### Picking out one of the crystals of space group P-6m2 that contain sulfur by its volume per atom

This search asks which of 15 crystals of space group P-6m2 that contain sulfur reaches a volume per atom of 34.34 Å³, within 0.70 Å³. We use MACE-MPA-0 in MACE and calculate one candidate at a time. We do not need to calculate the mean atomic mass, because it is already known for all candidates, and the table lists it.

```
candidate  mean atomic mass (u)
BaSrHf2S6                 77.43
AlGaIn2S6                 51.87
In6SiS                    93.63
Mn2TeS                    67.38
BaLa3As3S                101.36
ZnBeS2                    34.63
Cu4TeSeS2                 65.61
NiCuS2                    46.59
Y2GaInS6                  55.47
La2ZrS2N2                 65.88
Sc2Se2S                   55.98
Al4AsPS3                  34.44
La2Se2S                   93.56
MnCoSeS                   56.23
SrLi4CS                   22.78
```

A useful guide here comes from earlier results for crystals of space group P-6m2 that contain sulfur. In these, a higher mean atomic mass is mostly found together with a larger volume per atom, and we chose candidates accordingly. We begin the search with Mn2TeS and obtain a volume per atom of 20.11 Å³. We need to bring the value up, so the next crystal should have a higher mean atomic mass. We pick BaLa3As3S (101.36 u) and get 34.48 Å³. So this is the crystal that was sought, and the search ends at this point.